We sought the strain along [0001] under uniaxial stress at which the maximum zone-centre phonon frequency without LO shift of Al2Ga (CdI2 type) reaches 234 cm⁻¹, within 2 cm⁻¹, using PBE calculations in VASP 6.6.1. Within this study, runs can be made at -1.5, 0, +1.5 and +3 % and at no other setting.

Our initial setting of 0 % gives 258 cm⁻¹. Being too high, the result alone does not indicate the way to go, so we tried +3 % next and obtained 233 cm⁻¹.

No further settings were tried, as this value falls within the tolerance. The search thus required two runs. The interpolated setting for exactly 234 cm⁻¹ is about +2.88 %.